## Search over strain along [001] under uniaxial stress for a target mean nearest-neighbour distance in Cu5Au3Sn8 (Pm)

This search looks for the strain along [001] under uniaxial stress that brings the mean nearest-neighbour distance of Cu5Au3Sn8 (Pm) to 2.6774 Å within 0.0020 Å. All runs use PET-OMat-S in UPET 0.3.1. Runs are possible at 0, +1, +2 and +3 % only, so the answer has to be one of these settings.

The first run, at 0 %, gives 2.6527 Å. The value so far is too low. Since stretching a crystal usually moves its atoms apart, the next setting is +1 %, which gives 2.6652 Å. Drawing a straight line through the last two results puts the target at about +2.0 %. Of the available settings, +2 % is nearest, and it gives 2.6775 Å. This is within the tolerance, and the search ends after three runs.